# The lattice parameter a of GeBr4 (P2_1/c) as a function of pressure: locating the target

The question for GeBr4 (P2_1/c) is at which pressure its lattice parameter a reaches 9.6090 Å, within 0.0300 Å. We are answering it with MACE-MPA-0+D3(BJ) calculations in MACE. The available settings are 0, 1, 2 and 3 GPa, and nothing in between can be run.

Starting from 0 GPa, we get 10.2584 Å. So far the result is too high. Since pressure usually shortens the lattice parameters, we moved to 2 GPa next, and that gave 9.7472 Å. A straight line through the last two runs reaches the target at about 2.5 GPa. The nearest setting we can use is 3 GPa, which gives 9.6128 Å. We are now within the tolerance of the target, so no further runs are needed. In total the search took three runs.